Finding a target formation energy within crystals that contain magnesium

Task: among 16 crystals that contain magnesium, find one with a formation energy of -0.84 eV/atom, within 0.08 eV/atom. The formation energy is calculated one candidate at a time with vdW-DF-C09 in SIESTA 5.4.2. Below, the mean nearest-neighbour distance of each candidate, taken from earlier calculations.

```
candidate             mean nearest-neighbour distance (Å)
La2Mg3Cd5 (Amm2)                                    2.889
Mg3As2 (P-3m1)                                      2.685
Mg2Si (antifluorite)                                2.758
MgCdH4O4 (C2/m)                                     1.229
MgSc3O (Pm-3m)                                      2.411
Mg3P2 (P-3m1)                                       2.602
MgCu2 (I4/mmm)                                      2.544
MgGe2SnO7 (C2)                                      1.836
MgSn3O4 (I4mm)                                      2.107
Mg3SiO (Pm-3m)                                      2.287
MgZn5O6 (P3m1)                                      1.974
MgGa2SiO6 (P-6m2)                                   1.839
Sr2MgWSe6 (I4/m)                                    2.650
Mg10AlBi (C2)                                       3.106
MgSnN2 (P3m1)                                       2.068
Mg2CdCl6 (P-31m)                                    2.537
```

For crystals that contain magnesium, a larger mean nearest-neighbour distance has mostly come with a higher formation energy in earlier results, and the choice uses this.

1. First up: Mg3As2. Result: -0.65 eV/atom.
2. To bring the value down, the next candidate has a smaller mean nearest-neighbour distance: Mg2CdCl6 (2.537 Å). It returns -1.92 eV/atom.
3. Joining the last two results by a straight line points to a mean nearest-neighbour distance of roughly 2.663 Å. Sr2MgWSe6 lies nearest with 2.650 Å and yields -1.11 eV/atom.

In total, three runs were made. Following the rule that guided the search, the results point to a mean nearest-neighbour distance between 2.650 Å and 2.685 Å. No untried candidate has a mean nearest-neighbour distance there. The closest one was Mg3As2, at -0.65 eV/atom. This ends the search without a match.